Determination of the biaxial strain in the (001) plane that gave Ni6PtIrSi8 (Pm) the wanted density

Calculations with PET-OMat-S in UPET 0.3.1 were run to find the biaxial strain in the (001) plane that brought the density of Ni6PtIrSi8 (Pm) to 7.58 g/cm³ within 0.02 g/cm³. No runs could be made outside the settings -2.4, -1.2, 0, +1.2 and +2.4 %.

Run one was done at +1.2 % and gave 7.67 g/cm³. It was known that stretching a crystal usually lowers its density. As the current value was too high, the search moved to +2.4 %, which gave 7.59 g/cm³. The tolerance was met, and the search ended here.